Among 9 point defects in crystals that contain phosphorus, I searched for a change in volume per atom of -2.003 % within 0.070 %, running GFN1-xTB in tblite 0.8.0 for one candidate at a time.

For reference, here is the distance to the site's neighbours of every candidate, taken from earlier calculations:

| candidate | crystal structure | defect | mean distance to neighbours (Å) |
|---|---|---|---|
| Al5As4P | R3m | In-doped, cell of 30 atoms | 2.66 |
| AlIn4As3P2 | R3m | 25% Cd | 2.65 |
| Al5GaAs2P4 | P3m1 | Pb-doped, cell of 48 atoms | 2.72 |
| AlGaIn4As2P4 | C222 | S-doped, cell of 24 atoms | 2.60 |
| B6PN5 | P31m | 16.7% C | 1.62 |
| Al2GaIn2P5 | Cm | Mg-doped, cell of 30 atoms | 2.50 |
| InP | wurtzite | 5.56% Sb | 2.78 |
| Al4GaP5 | Imm2 | Si-doped, cell of 30 atoms | 2.30 |
| GaInP2 | R3m | Hg-doped, cell of 28 atoms | 2.58 |

Among point defects in crystals that contain phosphorus, a larger distance to the site's neighbours has mostly gone with a larger change in volume per atom in earlier results, so the search uses that.

InP with 5.56% Sb first: 1.138 %. Too high. Moving to a smaller distance to the site's neighbours, I ran Si-doped Al4GaP5 (distance to the site's neighbours 2.30 Å) and got 0.981 %. Too high, so next a crystal with a smaller distance to the site's neighbours: B6PN5 with 16.7% C (1.62 Å), which gives -1.988 %. That is close enough to -2.003 % to be within the tolerance, so this crystal is the one sought.